At which number of layers does the minimum direct gap of Tl2O (R-3m) reach 0.907 eV, within 0.008 eV? We answer this with rev-vdW-DF2 calculations in Quantum ESPRESSO. The calculations are limited to a fixed set of settings, namely 1, 2, 3 and 4 layers.

At 1 layer, the starting point, the result is 1.004 eV.

Next came 3 layers, which gave 0.874 eV. It was chosen because the first run, made at the outermost setting, had produced a value that was too high, leaving only the settings on one side.

The target lies between the results at 1 layer and 3 layers, so we try 2 layers, which lies between them. It gives 0.904 eV.

With the result inside the tolerance around the target of 0.907 eV, the search is complete.

All runs mentioned above appear in the table below, arranged in the order in which they were performed.

\begin{tabular}{lr}
\hline
layers & minimum direct gap (eV) \\
\hline
1 & 1.004 \\
3 & 0.874 \\
2 & 0.904 \\
\hline
\end{tabular}